**Which strain along [0001] under uniaxial stress gives Co2Rh (P-6m2) the transverse strain we want**

Goal: find the strain along [0001] under uniaxial stress at which the transverse strain of Co2Rh (P-6m2) is 0.518 %, give or take 0.050 %. The calculations are done with MACE-MPA-0 in MACE. Only a fixed set of settings is available for runs, namely -2, -1, +1 and +2 %.

At +1 %, the first calculation gives −0.218 %. The value so far is too low. Since a crystal that is stretched in one direction usually shrinks across it, the next setting to try is −1 %, and it gives 0.238 %. A linear estimate based on the last two runs lands at about −2.2 %. The run at the nearest setting, −2 %, gives 0.503 %. The target of 0.518 % is met within the tolerance, and the search ends here.